Electron affinity of ZnSe (zinc blende) as a function of thickness of a film with (110) faces

For ZnSe (zinc blende), the aim is an electron affinity of 3.556 eV within 0.010 eV, reached by varying the thickness of a film with (110) faces. The runs use r2SCAN in VASP. Runs can be carried out at 6, 8, 10 and 11.9 Å, and at no other setting.

A first calculation at 6 Å yields 3.489 eV.

The value from the first run, made at the end of the available range, is too low. The search accordingly moves to the settings that remain on one side, beginning with 8 Å, which gives 3.559 eV. The target of 3.556 eV is thereby met within the tolerance, and the search ends after two runs.